## Finding a crystal with a specified estimated Vickers hardness among crystals that contain gallium

An estimated Vickers hardness of 2.3 GPa, with a tolerance of 0.1 GPa, is to be found among 9 crystals that contain gallium. Each candidate is calculated separately with SevenNet-l3i5 in SevenNet. Values of mean nearest-neighbour distance known from earlier calculations are listed below for each candidate:

| candidate | structure | mean nearest-neighbour distance (Å) |
|---|---|---|
| Al3GaSb2P2 | P-4m2 | 2.49 |
| AlGa4AsP4 | R3m | 2.39 |
| Ga2SbAs | P3m1 | 2.54 |
| AlGa2InSb2As2 | Cm | 2.57 |
| AlGa3In2Sb6 | P3m1 | 2.72 |
| Ga4SbAsP2 | I-4 | 2.44 |
| AlGa2InSbAs3 | Cm | 2.53 |
| Ga3AlN4 | Pm | 1.93 |
| Ga4In2Sb5P | Pm | 2.61 |

Among crystals that contain gallium, estimated Vickers hardness mostly falls as mean nearest-neighbour distance rises according to earlier results. This trend was used to pick the next candidate.

Starting with Ga4SbAsP2, a value of 5.0 GPa is found. This is too high, so a crystal with a larger mean nearest-neighbour distance is taken next: Ga4In2Sb5P, with a mean nearest-neighbour distance of 2.61 Å. It gives 2.8 GPa. Taking the last two results as a straight line, the target corresponds to a mean nearest-neighbour distance of roughly 2.65 Å. AlGa3In2Sb6 (2.72 Å) is the nearest remaining candidate, and 2.3 GPa is obtained for it. The search therefore stops here, since this is the crystal that was sought.